At which strain along [010] under uniaxial stress does the transverse strain of Pd2Se3S (P2_1) come to -0.5 %, within 0.1 %? We answer this with calculations using rev-vdW-DF2 in Quantum ESPRESSO 7.5. Calculations were possible only at -1, -0.5, +0.5 and +1 %.

The search begins at +0.5 %, with a result of -0.3 %. The value so far is too high. Since a crystal that is stretched in one direction usually shrinks across it, the next setting should lie on the side that corrects this, so we try +1 %, which gives -0.6 %. That is close enough to the target of -0.5 %, and the search stops after two runs.